Among 10 films that contain aluminium, a crystal with a work function of 3.764 eV, within 0.030 eV, is sought. Calculations with PBE in GPAW are carried out for one candidate after another.

Listed below, for each candidate, is the mean nearest-neighbour distance as obtained in earlier calculations.

| candidate | crystal structure | film | mean nearest-neighbour distance (Å) |
|---|---|---|---|
| Al2CoNi(110) | P4/mmm | 8.2 Å | 2.44 |
| AlCu(10-10) | R-3m | 6.4 Å | 2.52 |
| VAl3(100) | I4/mmm | 7.5 Å | 2.67 |
| ScZnAlPd(110) | F-43m | 9.0 Å | 2.67 |
| Ba2Sc2AlSi2Ge(010) | – | 8 Å, Al at the surface | 2.77 |
| Ti2Al5Ni7(110) | – | 14 Å, Ti at the surface | 2.49 |
| CaAlSi(11-20) | P-6m2 | 8.4 Å | 2.69 |
| Al2Cu(101) | I4/mcm | 3.8 Å | 2.49 |
| Li3Al5Cd2(110) | – | 11 Å, Cd at the surface | 2.75 |
| Ti2AlGa(110) | Pmmm | 9.3 Å | 2.78 |

Among films that contain aluminium, a larger mean nearest-neighbour distance has mostly been found together with a smaller work function in earlier results, and the selection was guided accordingly.

1. First, ScZnAlPd(110) is calculated, giving a work function of 4.048 eV.
2. The last value lies above the target. Moving to a larger mean nearest-neighbour distance, Ba2Sc2AlSi2Ge(010) (2.77 Å) is calculated, and 3.310 eV is obtained.
3. A straight line through the last two results puts the target at a mean nearest-neighbour distance of about 2.71 Å. Of the remaining candidates, CaAlSi(11-20) comes closest (2.69 Å), and it gives 4.117 eV.
4. The straight line through the two latest results indicates a mean nearest-neighbour distance of about 2.72 Å. Among those left, Li3Al5Cd2(110), at 2.75 Å, is nearest. It yields 3.777 eV.

The target of 3.764 eV is matched within the tolerance by this crystal, and the search was closed after four runs.